To find which of 12 sulfur-doped crystals reaches a substitution energy of 3.4 eV within 0.1 eV, the candidates are calculated one by one with r2SCAN in VASP 6.6.1. For each candidate, the change in volume per atom is already known from earlier calculations and is given in the following table.

| candidate | crystal structure | defect | change in volume (%) |
|---|---|---|---|
| PdTe | NiAs type | S-doped, cell of 32 atoms | -1.4 |
| Al3InSb2AsP | Pmm2 | S-doped, cell of 32 atoms | -0.3 |
| Zr2As3Se | P4mm | S-doped, cell of 24 atoms | -0.8 |
| TiTaCN | R3m | S-doped, cell of 28 atoms | 3.8 |
| CsAg2Br3 | Cmcm | S-doped, cell of 24 atoms | -2.8 |
| Be2SiGeP4 | I-4 | S-doped, cell of 32 atoms | 0.0 |
| YAlAsP | Pmm2 | S-doped, cell of 32 atoms | -0.4 |
| ScInN2 | P2/m | S-doped, cell of 24 atoms | 5.1 |
| Al4GaInAs6 | C222 | S-doped, cell of 24 atoms | -0.6 |
| Hf2Ti2CN3 | P4/mmm | S-doped, cell of 32 atoms | 3.0 |
| Ti8CN3 | P-4m2 | S-doped, cell of 24 atoms | 4.5 |
| Al2GaN3 | C222 | S-doped, cell of 24 atoms | 5.5 |

Among sulfur-doped crystals, a larger change in volume per atom has mostly gone with a higher substitution energy in earlier results, and the choice of candidates follows this.

1. A first calculation for S-doped Al3InSb2AsP yields 0.6 eV.
2. Since the value is too low, a crystal with a larger change in volume per atom is chosen next. This is S-doped ScInN2, with 5.1 %, and it gives 1.9 eV.
3. With the value too low, S-doped Al2GaN3 follows, having a larger change in volume per atom of 5.5 %. It gives 3.4 eV.

Since the result is close enough to the target of 3.4 eV, this is the crystal sought, found after three runs.